At which share of Ti replaced by Hf does the transverse speed of sound of TiC (rock salt) come to 4.552 km/s, within 0.100 km/s? We answered this with PBEsol calculations in VASP 6.6.1. Only 0, 25, 50, 75 and 100 % are available as settings for the runs.

A first calculation at 75 % yields 4.120 km/s. Since the result is too low, we tried 50 % to see the trend. It gives 4.493 km/s. The result is close enough to 4.552 km/s, so no further runs were needed.